Our question concerns SiGe2Sn (R3m): which biaxial strain in the (0001) plane yields a mean nearest-neighbour distance of 2.460 Å within 0.001 Å? We proceed by running PBEsol calculations in VASP. Calculations are available only at -3, -2, -1 and 0 %, so the answer has to be one of these settings.

Starting at 0 %, we find 2.476 Å. -1 % is the next choice: the value is too high, and stretching a crystal usually moves its atoms apart. It yields 2.468 Å.

From a straight line through the two latest points, the target should lie at roughly -2.0 %. A run at -2 %, the nearest setting to this, yields 2.461 Å. The result is therefore acceptable and no further runs are needed.